For MoS2 (single layer), the strain along a shortest lattice vector under uniaxial stress is sought at which the electron affinity comes to 4.187 eV, with a tolerance of 0.005 eV. Each run uses LDA as implemented in CP2K. The available runs are restricted to the settings -0.5, 0, +0.5 and +1 %.

Starting at 0 %, the calculation returns 4.156 eV.

This is below the target, and a single run does not show in which direction to move. A second run is therefore made at +0.5 %. It gives 4.189 eV.

With this result the target of 4.187 eV is met within the tolerance, and the search ends.